**In search of the right biaxial strain in the (001) plane: the maximum zone-centre phonon frequency without LO shift of GaInAs2 (P-4m2)**

The aim here is to find the biaxial strain in the (001) plane at which GaInAs2 (P-4m2) attains a maximum zone-centre phonon frequency without LO shift of 232 cm⁻¹, to within 1 cm⁻¹. The answer comes from calculations with PBEsol, run in VASP 6.6.1. Calculations are available only at the following settings: -0.8, 0, +0.8 and +1.6 %.

A first calculation at 0 % yields 240 cm⁻¹.

Because the value is above the target and its trend is not yet known, the next run is placed at +1.6 %. It gives 232 cm⁻¹.

This meets the target within the tolerance, and two runs were needed in all.